Target: a work function of 4.99 eV for TaS2 (single layer), to within 0.03 eV, by varying the share of S replaced by Te. Calculations were done with PBEsol in GPAW 26.7.0. The settings open to us are limited to 0, 25, 75 and 100 %.

At 0 % the result is 5.98 eV. Starting from an extreme setting gave a value above the target. That leaves only the settings on one side, and 25 % comes next, at 5.43 eV. Right direction, not far enough: the run at 100 % yields 4.98 eV. That is within the tolerance of the target, so the search stops here.